# Which thickness of a film with (10-10) faces gives AlP (wurtzite) the ionisation energy we want?

At which thickness of a film with (10-10) faces does the ionisation energy of AlP (wurtzite) reach 5.680 eV, within 0.003 eV? I answer this with PBE calculations in Quantum ESPRESSO. Runs are available at 6.7, 10.1, 13.5 and 16.8 Å and at no other setting.

At 10.1 Å, the first result is 5.699 eV. I am above the target and do not yet know in which direction to go. At 16.8 Å I get 5.673 eV. Since 10.1 Å and 16.8 Å bracket the target, my next run is at 13.5 Å, in between. It yields 5.681 eV. That is within the tolerance, which ends the search.